Among 10 crystals of four elements, one with an elastic constant C11 of 315.64 GPa ± 8.00 GPa is sought. Each candidate is calculated in turn, using PET-OMAD-S in UPET 0.3.1. Earlier calculations give the following values of mean nearest-neighbour distance for the candidates.

| candidate | structure | mean nearest-neighbour distance (Å) |
|---|---|---|
| HgPbAsBr | R3m | 2.66 |
| Mg2Cd4Te3Se3 | P3m1 | 2.67 |
| LaRu3SiSb | P-6m2 | 2.62 |
| Mg2Zn2Te3Se | R3m | 2.62 |
| Al5SbAs2P2 | I-4m2 | 2.44 |
| BaMgAgGe2 | I-4m2 | 2.80 |
| Ba2CaWO6 | I4/m | 2.13 |
| AlWCN | P3m1 | 1.95 |
| Cs2GeSnI6 | P4/m | 3.15 |
| CdPtTeSe | P4/mmm | 2.78 |

For crystals of four elements, earlier results indicate that elastic constants C11 mostly fall as mean nearest-neighbour distances rise. Candidates are chosen accordingly.

1. Ba2CaWO6 is calculated first: 193.66 GPa.
2. The value is too low. AlWCN, with a smaller mean nearest-neighbour distance of 1.95 Å, comes next and gives 311.44 GPa.

This is the crystal that was sought. The search ends.